Our task is to find the share of Ta replaced by V at which TaC (rock salt) has a mean nearest-neighbour distance of 2.0553 Å, within 0.0090 Å. Calculations with HSE06, run in the unnamed code, will answer it. Only the settings 0, 25, 50, 75 and 100 % are open to calculation, and no values in between can be tried.

We begin at 50 % and obtain 2.1515 Å.

We are above the target, and one run cannot show the way. A second run, at 25 %, gives 2.1931 Å.

The result moved the wrong way, so the next run is at 75 %, in the opposite direction. It gives 2.1095 Å.

We moved in the right direction, but too little. The next run, further on at 100 %, gives 2.0543 Å.

This meets the tolerance, and no further runs are needed.